## Strain along [0001] under uniaxial stress as a means to set the c-axis phonon-limited resistivity at 300 K of Be (hcp)

We determine, with r2SCAN in the unnamed code, the strain along [0001] under uniaxial stress at which Be (hcp) attains a c-axis phonon-limited resistivity at 300 K of 4.3 μΩ cm to within 0.1 μΩ cm. Calculations are available only at -2.4, -1.2, 0, +1.2 and +2.4 %.

At 0 %, the result is 3.9 μΩ cm. A second point is needed, as the value is too low and its trend unknown. At +1.2 %, it is 4.3 μΩ cm. This is within tolerance of the target, and no further runs are needed.